Using PBEsol in VASP 6.6.1, we calculate the band gap of 14 crystals that contain gallium, one at a time, until we find one at 2.47 eV within 0.10 eV. For each candidate, the mean nearest-neighbour distance is already known from earlier calculations. The values are collected in the following table.

| candidate | mean nearest-neighbour distance (Å) |
|---|---|
| TaGaPt2 (Heusler) | 2.737 |
| ScGaO3 (Pnma) | 1.984 |
| YGaNi3Bi (P-6m2) | 2.569 |
| Al4GaHgSe8 (F-43m) | 2.559 |
| Sc2Al3GaN6 (Amm2) | 2.022 |
| AlGa2N3 (I-4m2) | 1.921 |
| Al2GaBN4 (Pm) | 1.737 |
| AlGa2In3N6 (Amm2) | 2.106 |
| GaInAs2 (Aem2) | 2.498 |
| Al2GaIn2Sb5 (Cm) | 2.691 |
| ZrGa2Cu (P4/nmm) | 2.667 |
| AgGaS2 (I4/mcm) | 2.383 |
| Ga2B3AsN4 (Imm2) | 1.781 |
| Ga4In2As3P3 (P1) | 2.414 |

For crystals that contain gallium, earlier results point to an opposite trend: a larger mean nearest-neighbour distance mostly means a smaller band gap. That trend guides our choice.

We begin with TaGaPt2, which gives 0.00 eV. Too low. The next candidate should have a smaller mean nearest-neighbour distance, so we pick AlGa2In3N6, with 2.106 Å, and get 0.38 eV. The result is below the target. We therefore move to a smaller mean nearest-neighbour distance and try Al2GaBN4 (1.737 Å), which gives 3.67 eV. A straight line through the last two results puts the target at a mean nearest-neighbour distance of about 1.872 Å. Of the candidates left, AlGa2N3 comes nearest (1.921 Å), and it gives 2.41 eV. This crystal matches the target of 2.47 eV, so the search ends after four runs.